At what thickness of a film with (100) faces does the mean nearest-neighbour distance of Ni2SiGe (P2_1) reach 2.3393 Å, within 0.0006 Å? To be settled by r2SCAN calculations in the unnamed plane-wave code. Only 4.5, 9.1, 13.6 and 18.2 Å can be run, and nothing else is available.

Starting at 9.1 Å gives 2.3272 Å. That is below the target. With only one point the direction is unclear, so a second run at 13.6 Å, giving 2.3339 Å. Moving on in the same direction to 18.2 Å, since the last step fell short, gives 2.3393 Å. That meets the target of 2.3393 Å within tolerance. No further runs needed.

Each of the runs above appears in the following table, in chronological order.

\begin{tabular}{lr}
\hline
thickness (Å) & mean nearest-neighbour distance (Å) \\
\hline
9.1 & 2.3272 \\
13.6 & 2.3339 \\
18.2 & 2.3393 \\
\hline
\end{tabular}